**Searching crystals that contain barium for a wanted mean nearest-neighbour distance**

Problem: which of 11 crystals that contain barium has a mean nearest-neighbour distance of 2.1043 Å, within 0.0300 Å? The mean nearest-neighbour distance is calculated with PET-OMat-S in UPET 0.3.1, one candidate at a time. For all candidates, the mean atomic mass is given below:

| candidate | mean atomic mass (u) |
|---|---|
| BaSnO3 (cubic perovskite) | 61 |
| BaCaHf2O6 (Fm-3m) | 63 |
| Ba2PbP2 (Cmc2_1) | 109 |
| BaSrTiPbO6 (Pmm2) | 58 |
| BaMg2AsP (P3m1) | 58 |
| Ba2GeO4 (I4/mmm) | 59 |
| Ba2HfReO6 (P4/mmm) | 74 |
| BaSrBi (Imm2) | 145 |
| Ba2InPO6 (P4/mmm) | 52 |
| Ba2CuWO6 (I4/mmm) | 62 |
| BaCrO3 (cubic perovskite) | 47 |

To choose the next candidate, use the trend seen earlier for crystals that contain barium: those with a higher mean atomic mass mostly have a larger mean nearest-neighbour distance. For BaSnO3, the first candidate, the calculation gives 2.2681 Å. To bring the value down, Ba2InPO6 is taken next, since its mean atomic mass is lower (52 u). The result is 2.0719 Å. Below the target: a higher mean atomic mass is needed, and BaSrTiPbO6, at 58 u, gives 2.1236 Å. This is the crystal that was looked for, so the search ends here.